## Which biaxial strain in the (0001) plane yields the wanted c-axis lattice thermal conductivity at 300 K in AlBAs2 (R3m)

At what biaxial strain in the (0001) plane does the c-axis lattice thermal conductivity at 300 K of AlBAs2 (R3m) reach 79.17 W/(m K), within 0.60 W/(m K)? Calculations with PET-MAD-S 1.6+D3(BJ) in UPET 0.3.1 answer this. The choice of setting is limited to -1, 0, +1 and +2 %.

A first calculation at 0 % gives 86.53 W/(m K). This is too high. With a single run the direction is unknown, so we test +1 % and get 85.25 W/(m K). The value moved toward the target but did not reach it. A run further on, at +2 %, gives 79.28 W/(m K). The target is 79.17 W/(m K), and this result lies within the tolerance. We stop here.